Among 15 films with (110) faces, we seek one with an electron affinity of 2.4 eV within 0.1 eV. The calculations use LDA as implemented in CP2K 2026.2, one candidate at a time. Structural relaxation preceded these calculations and used r2SCAN. Earlier calculations give the band gap of each candidate, as listed below.

| candidate | crystal structure | film | band gap (eV) |
|---|---|---|---|
| AgBr(110) | rock salt | 14.0 Å | 0.447 |
| Ga2InP3(110) | Cmc2_1 | 3.9 Å | 2.110 |
| AlN(110) | zinc blende | 18.6 Å | 2.747 |
| BSbO4(110) | I4_1/amd | 8.9 Å | 1.447 |
| CuInS2(110) | I-42d | 5.8 Å | 0.914 |
| YScInN3(110) | I4mm | 4.7 Å | 0.582 |
| InAgSe2(110) | I-42d | 6.4 Å | 1.306 |
| Zn2CdS3(110) | Cmc2_1 | 17.5 Å | 1.761 |
| LaVO4(110) | I4_1/amd | 5.3 Å | 3.211 |
| ZnSiP2(110) | I-42d | 3.8 Å | 1.458 |
| ScAlN2(110) | P4/mmm | 10.7 Å | 1.193 |
| MgO(110) | rock salt | 14.9 Å | 2.029 |
| Na3BrCl2(110) | I4/mmm | 5.7 Å | 4.622 |
| ZrO2(110) | I4_1/amd | 5.7 Å | 3.783 |
| RbKIBr(110) | P4/mmm | 13.8 Å | 3.833 |

Earlier results for films with (110) faces show that a larger band gap mostly goes with a smaller electron affinity. This trend guides the choice of candidates. We start with InAgSe2(110), which gives 4.5 eV. The result is too high. We therefore pick a crystal with a larger band gap: LaVO4(110), at 3.211 eV. It gives 4.1 eV. This exceeds the target. The next candidate has a larger band gap. We choose Na3BrCl2(110), with 4.622 eV, which yields 2.4 eV. The search is complete after three runs, as this crystal meets the target within the tolerance.